The task is to find which of 14 crystals that contain silicon has a mean nearest-neighbour distance of 1.99 Å, within 0.04 Å. We shall calculate the mean nearest-neighbour distance with RPBE in VASP, taking one candidate after another.

The following table gives the mean atomic mass of each candidate. These values are already known.

```
candidate,structure,mean atomic mass (u)
HfSiC2,P3m1,57.65
Si3Sn5,P-43m,84.73
Si11Ge,Cm,31.80
ZrTi2VSi4,Pmmm,43.78
ZrTi3Si4,Pm,43.40
Si3Sn2C3,P3m1,44.71
Co2RuSi6,I4/mmm,43.05
SnSiO4,P-3m1,35.13
FeSi,P2_13,41.97
PdIrRuSi6,P3m1,63.14
SiGeSn2,P3m1,84.53
VInSi2O8,I-4m2,29.16
Ni2Pt2MoSi4,P3m1,79.54
TaSi,rock salt,104.52
```

Among crystals that contain silicon, a higher mean atomic mass has mostly gone with a larger mean nearest-neighbour distance in earlier results, and this helps us decide what to try next.

We start with SnSiO4, whose mean nearest-neighbour distance comes out as 1.75 Å.

That falls short of the target, so we choose a candidate with a higher mean atomic mass, namely HfSiC2 at 57.65 u. The calculation gives 2.00 Å.

That is close enough to the target of 1.99 Å, so the search ends with this crystal.